**Matching a wanted effective electron mass among crystals of three elements**

I had 14 crystals of three elements and wanted one with an effective electron mass of 0.54 mₑ, give or take 0.02 mₑ. Using PBEsol in VASP, I calculated the effective electron mass for one candidate after another.

Before choosing, it helps to look at the band gap of the candidates, which earlier calculations have already supplied. The table below gathers them.

```
candidate	band gap (eV)
LiBeP (P4/nmm)	1.06
TaSbO5 (Amm2)	1.21
Li8S3O (Pm-3m)	2.91
CaZn3O4 (I-42m)	1.45
Ba3Zr2O7 (I4/mmm)	3.11
ZrHf5N8 (R-3m)	0.73
RbLuS2 (R-3m)	2.07
CaCu2O4 (I4_1/a)	0.63
Zn5Te2Se3 (Imm2)	0.76
Ge3PbO8 (C2/m)	0.33
NaBO2 (I-42d)	6.12
ZnPb2O3 (C2/m)	1.79
CsNa3F4 (Pm-3m)	3.57
ZrSi2O6 (C222)	5.05
```

In earlier results for crystals of three elements, a larger band gap is mostly paired with a larger effective electron mass. I used that pattern to decide which candidate to try.

The first candidate is Zn5Te2Se3, and its effective electron mass comes out as 0.08 mₑ. Falling short of the target, I turned to a crystal with a larger band gap, RbLuS2 at 2.07 eV. It gives 0.48 mₑ. The value is too low, so the next candidate has a larger band gap: Li8S3O, at 2.91 eV, giving 0.46 mₑ. With Li8S3O, the value went the wrong way despite the rule of thumb. Clearly the band gap is not the whole story, and the search continues. Since the value is too low, I chose Ba3Zr2O7, with a band gap of 3.11 eV, which is larger. The result is 0.51 mₑ. That is too low, so next comes a crystal with a larger band gap: CsNa3F4, with 3.57 eV. It gives 0.53 mₑ. That value is what I was looking for, so the search ends with this crystal.